# Finding the biaxial strain in the (001) plane that gives Ta5Pt3Si8 (Pm) a target density

Target: a density of 11.685 g/cm³ ± 0.010 g/cm³ for Ta5Pt3Si8 (Pm). The setting varied is biaxial strain in the (001) plane, and each run is a PBEsol calculation in VASP 6.6.1. The available settings are limited to 0, +0.75, +1.5 and +2.25 %.

Starting at 0 %, the value obtained is 11.936 g/cm³.

It is known that stretching a crystal usually lowers its density. As the value at this point was too high, +1.5 % was chosen next and returned 11.771 g/cm³.

From a linear estimate the target should lie at roughly +2.28 %. The run is made at +2.25 %, the closest available setting, and returns 11.687 g/cm³.

This meets the target within the tolerance, and the search finished after three runs.